Target: a mean nearest-neighbour distance of 1.890 Å, within 0.050 Å. Candidates: 10 crystals of four elements. Method: PET-OMAD-S+D3(BJ) in UPET, one candidate per run.

Each candidate's mean atomic mass is known in advance and listed below.

| candidate | structure | mean atomic mass (u) |
|---|---|---|
| SiGePbN4 | Pm | 52 |
| InB4As2N3 | Cm | 35 |
| Cd6TeSe3S2 | P3m1 | 92 |
| AlInAsP | Pmm2 | 62 |
| In4SbAs2P | P-42m | 95 |
| ZrHfPb2S6 | Pmc2_1 | 88 |
| SrPbPI | Pmm2 | 113 |
| AlGa2B3N6 | P-6 | 24 |
| ScSbTe2Se | P2_1/m | 100 |
| WSi2GeO8 | Pm | 37 |

The choice draws on earlier results for crystals of four elements: there, a higher mean atomic mass usually comes with a larger mean nearest-neighbour distance.

The first run, on Cd6TeSe3S2, yields 2.571 Å. A lower mean atomic mass should lower the result, so SiGePbN4 (52 u) follows and gives 1.866 Å. With this result, the crystal sought is found after two runs.